Which of 12 crystals of three elements has a mean nearest-neighbour distance of 1.9464 Å, to within 0.0300 Å? To answer this, the mean nearest-neighbour distance is calculated with MACE-MPA-0 in MACE for one candidate at a time. Known values of the mean atomic mass for all candidates are collected in the table below.

\begin{tabular}{lrr}
\hline
candidate & structure & mean atomic mass (u) \\
\hline
NbGaP & P-62m & 65 \\
Al3GaO6 & R-3 & 25 \\
CrNi2B3 & Amm2 & 34 \\
HoOs2Sn2 & I4/mmm & 157 \\
CrTlS2 & R3m & 80 \\
HfTaC2 & Cm & 96 \\
TiGaO3 & cubic perovskite & 33 \\
SrLaGa8 & C2/m & 78 \\
AlCuRh2 & Pmm2 & 74 \\
Ga5Sb3N2 & C2 & 74 \\
FeBO3 & R-3c & 23 \\
LiAuS & Fddd & 79 \\
\hline
\end{tabular}

Among crystals of three elements, a higher mean atomic mass has in earlier results mostly gone together with a larger mean nearest-neighbour distance. The search draws on this tendency.

The first calculation, for AlCuRh2, gives a mean nearest-neighbour distance of 2.5869 Å.

Since the value exceeds the target, the next candidate should have a lower mean atomic mass. The choice falls on FeBO3 (23 u), which gives 1.5206 Å.

Drawing a straight line through the two most recent results, the target corresponds to a mean atomic mass of approximately 43 u. The closest remaining candidate is CrNi2B3, at 34 u, which gives 1.9510 Å.

CrNi2B3, at 1.9510 Å, satisfies the target of 1.9464 Å, so no further candidates need be calculated.